The task is to find, among 10 crystals of space group Immm, a crystal with a mean nearest-neighbour distance of 1.8638 Å, give or take 0.0400 Å. We compute the candidates one by one with PBE in GPAW 26.7.0. For all candidates, the mean atomic mass is known in advance:

| candidate | mean atomic mass (u) |
|---|---|
| Ga4W | 92.5 |
| Ge3SnO8 | 38.7 |
| ZrIn2N3 | 60.5 |
| VPt2 | 147.0 |
| Ba3SrBi2 | 152.9 |
| Zr2TiO6 | 36.3 |
| Co2NiSi6 | 38.3 |
| Y2TaNbO8 | 48.3 |
| HgPb2Se3 | 142.0 |
| AlFeF5 | 25.4 |

Among crystals of space group Immm, mean atomic mass and mean nearest-neighbour distance mostly rise together: a higher mean atomic mass tends to mean a larger mean nearest-neighbour distance. This guides our choice.

We calculate Ge3SnO8 first and get 1.9233 Å. Above target. Zr2TiO6 has a lower mean atomic mass, 36.3 u, and gives 2.1367 Å. Zr2TiO6 does not follow the rule of thumb and lands further off. The mean atomic mass is not the whole story. We go on. Since the result is too high, the next candidate has a lower mean atomic mass: AlFeF5, at 25.4 u, giving 1.8456 Å. This crystal fits, and the search is done after three runs.